**The biaxial strain in the (100) plane needed for a set volume per atom of MnRuP2 (P2_1/m)**

At which biaxial strain in the (100) plane does the volume per atom of MnRuP2 (P2_1/m) reach 11.959 Å³, within 0.040 Å³? Answered by PET-MAD-S 1.6 calculations in UPET. Choice of setting is restricted to -4.5, -3, -1.5 and 0 %.

The first setting, 0 %, gives 12.186 Å³.
The result so far is too high, and stretching a crystal usually gives it more volume. -1.5 % is therefore next and gives 11.931 Å³.
That meets the target of 11.959 Å³ within tolerance after two runs. Search complete.